Calculations with Stillinger-Weber in LAMMPS 22 Jul 2025 are used to search 15 films with (110) faces. The target is a surface energy of 0.57 J/m², with a tolerance of 0.03 J/m². One candidate is calculated at a time. For each candidate, the mean nearest-neighbour distance has already been calculated. We collect these values here.

```
candidate     crystal structure    film  mean nearest-neighbour distance (Å)
GaN(110)            zinc blende   9.5 Å                               1.9536
CdTe(110)           zinc blende   6.8 Å                               2.8172
CdZnS2(110)               I-42d   7.9 Å                               2.3957
HgS(110)            zinc blende   6.3 Å                               2.5366
Zn2CdS3(110)             Cmc2_1  11.7 Å                               2.3767
ZnS(110)            zinc blende  15.1 Å                               2.3397
HgTe(110)           zinc blende   6.9 Å                               2.7972
Cd3SeS2(110)             Cmc2_1  18.8 Å                               2.5435
Cd2SeS(110)               I-42d   8.4 Å                               2.5521
ZnTe(110)           zinc blende  10.9 Å                               2.6417
HgSe(110)           zinc blende   8.8 Å                               2.6344
CdSe(110)           zinc blende  10.9 Å                               2.6197
CdS(110)            zinc blende   8.4 Å                               2.5261
ZnSe(110)           zinc blende  18.3 Å                               2.4546
HgZnTe2(110)              I-42d   8.9 Å                               2.6841
```

Among films with (110) faces, a larger mean nearest-neighbour distance mostly goes with a lower surface energy. We use this to guide the search. The first candidate is CdZnS2(110). Its surface energy comes out as 1.03 J/m². This is too high. The next candidate should have a larger mean nearest-neighbour distance. We take CdSe(110), with a mean nearest-neighbour distance of 2.6197 Å. It gives 0.78 J/m². A straight line through the two latest results suggests a mean nearest-neighbour distance of about 2.8079 Å. Since CdTe(110) lies nearest, at 2.8172 Å, it is calculated next. The value is 0.55 J/m². This crystal meets the requirement, and the search ends.